### Finding a crystal with a chosen band gap among crystals that contain sulfur

Among 11 crystals that contain sulfur, one with a band gap of 1.65 eV (tolerance 0.10 eV) is sought. Each candidate is calculated separately, GLLB-SC in GPAW 26.7.0. Before the calculations, each structure was relaxed using r2SCAN.

Each candidate's mean atomic mass is known in advance, as follows:

\begin{tabular}{lrr}
\hline
candidate & structure & mean atomic mass (u) \\
\hline
MgZn3S4 & P3m1 & 44 \\
Mg5PbSe4S2 & Cm & 59 \\
MgCd5SeS5 & Cm & 69 \\
Mg5CdSe4S2 & Cm & 51 \\
SrSeS & Cmmm & 66 \\
ZnCd2SeS2 & Imm2 & 72 \\
ZnS & P4\_2/mnm & 49 \\
Pb6TeSe3S2 & P2 & 139 \\
MgHg2S3 & Imm2 & 87 \\
Mg3ZnSe2S2 & Cm & 45 \\
Zn4Te2SeS & P-42m & 78 \\
\hline
\end{tabular}

Among crystals that contain sulfur, a higher mean atomic mass has mostly gone with a smaller band gap in earlier results. The search uses this to pick candidates.

1. The first candidate is MgCd5SeS5. Its band gap comes out as 2.54 eV.
2. To bring the value down, MgHg2S3 is chosen for its higher mean atomic mass (87 u). Result: 1.61 eV.

That is within the tolerance around the target of 1.65 eV, so this crystal is the answer. The search took two runs.